# Finding the biaxial strain in the (10-10) plane that gives InBP2 (R3m) a chosen mean nearest-neighbour distance

Here the biaxial strain in the (10-10) plane serves as the setting to be tuned. The goal is a mean nearest-neighbour distance of 2.1524 Å for InBP2 (R3m), within 0.0020 Å, as calculated with PET-OMat-S in UPET. Runs could be carried out at -3, -1.5, 0, +1.5 and +3 % and at no other setting.

Starting at 0 %, the calculation returns 2.1690 Å.

The last result was too high. The correction follows from the fact that stretching a crystal usually moves its atoms apart. The next run was made at −1.5 %. This gave 2.1517 Å.

This result lies within the tolerance, so the search ends here.

An interpolation between the runs places the exact value of 2.1524 Å at about −1.44 %.